# Substitution energy among bismuth-doped crystals

We looked for a crystal among 10 bismuth-doped crystals whose substitution energy is 0.9 eV, with a tolerance of 0.2 eV. Each candidate was calculated in turn with PET-OMat-S in UPET 0.3.1. Earlier calculations give us the distance to the site's neighbours of each candidate, listed in the following table.

| candidate | crystal structure | defect | mean distance to neighbours (Å) |
|---|---|---|---|
| Si2Ge3Sn | C222 | Bi-doped, cell of 24 atoms | 2.7671 |
| SiGeS4 | I-4 | Bi-doped, cell of 30 atoms | 2.6359 |
| Si2Ge2SnC | P3m1 | Bi-doped, cell of 24 atoms | 2.4830 |
| Si3GeC2 | P3m1 | Bi-doped, cell of 24 atoms | 2.3284 |
| Cd2GeSnO6 | R3 | Bi-doped, cell of 40 atoms | 2.2094 |
| CoNi2S4 | I4_1/amd | Bi-doped, cell of 28 atoms | 2.5876 |
| Mg2TiGeO6 | R3 | Bi-doped, cell of 40 atoms | 2.3288 |
| MgMnTeSe | Cm | Bi-doped, cell of 32 atoms | 3.0075 |
| MgAlGaO4 | Imma | Bi-doped, cell of 28 atoms | 2.2372 |
| Ga2TeSe2 | I4_1md | Bi-doped, cell of 30 atoms | 2.7525 |

Earlier results for bismuth-doped crystals show that those with a larger distance to the site's neighbours mostly have a lower substitution energy. We used this to guide which candidate to try. First we calculated Bi-doped MgAlGaO4: 6.7 eV. The value is above the target, so we picked Bi-doped Si2Ge3Sn, which has a larger distance to the site's neighbours (2.7671 Å). Its result is 0.8 eV. That is close enough, so this is the one.